Among 11 crystals that contain zinc, I'm looking for one whose elastic constant C11 comes to 405.85 GPa, within 9.00 GPa. Method: optB88-vdW in SIESTA 5.4.2, one candidate per run. The table lists the mean nearest-neighbour distance of each candidate, known from previous calculations.

| candidate | structure | mean nearest-neighbour distance (Å) |
|---|---|---|
| ZnGeN2 | R-3m | 2.1157 |
| Zn4Se3S | Pm-3m | 2.6679 |
| TiZn3 | Cu3Au type | 2.7579 |
| Zn4TeSe3 | R3m | 2.4917 |
| ZnSe | R3m | 2.4723 |
| SrZnO2 | P4/mmm | 2.1967 |
| ZnNi | CsCl type | 2.4912 |
| Mg3ZnO4 | R-3m | 2.1284 |
| Na2Zn | I4/mcm | 2.9497 |
| ZnBeTeSe | P3m1 | 2.3602 |
| ZnTe | R3m | 2.6613 |

Earlier results for crystals that contain zinc show that those with a larger mean nearest-neighbour distance mostly have a lower elastic constant C11. That guides which candidate to try. First candidate: SrZnO2. Its elastic constant C11 comes out at 209.98 GPa. That's too low, so next is a crystal with a smaller mean nearest-neighbour distance: ZnGeN2, at 2.1157 Å. It gives 400.41 GPa. That matches the target of 405.85 GPa, and the search is done after two runs.